The goal is to find, among 11 crystals that contain niobium, a crystal with a phonon-limited resistivity at 300 K of 10.6 μΩ cm. A deviation of 0.8 μΩ cm is accepted. The phonon-limited resistivity at 300 K of each candidate is computed separately with PBEsol in the unnamed plane-wave code. The Fermi velocity of each candidate is known from earlier calculations. The values are listed below.

| candidate | mean Fermi velocity (×10⁵ m/s) |
|---|---|
| TaNbMo2 (P4/mmm) | 7.0 |
| Nb2RuMo (P4/mmm) | 4.0 |
| TiNbAl2 (I4/mmm) | 4.0 |
| TiNbMo2 (P2/m) | 3.9 |
| Nb3Ru (Fm-3m) | 5.3 |
| Nb2W (P-3m1) | 5.0 |
| NbW (Cmmm) | 7.7 |
| ZrNbMo2 (Heusler) | 5.6 |
| NbGa3 (I4/mmm) | 3.5 |
| Nb2AlC (R-3m) | 4.2 |
| Nb2W (I4/mmm) | 5.4 |

Within crystals that contain niobium, the Fermi velocities and phonon-limited resistivities at 300 K from earlier results mostly move in opposite directions. A higher Fermi velocity thus points to a lower phonon-limited resistivity at 300 K. This guides which candidate is tried next.

1. We start with NbW. The calculation gives 4.4 μΩ cm.
2. The value is below the target. The next candidate needs a lower Fermi velocity. TaNbMo2 has 7.0 ×10⁵ m/s and gives 4.5 μΩ cm.
3. Too low, so we move to a lower Fermi velocity. The candidate is ZrNbMo2, at 5.6 ×10⁵ m/s. The calculation yields 10.7 μΩ cm.

The tolerance is met by this crystal. The search took three runs in total.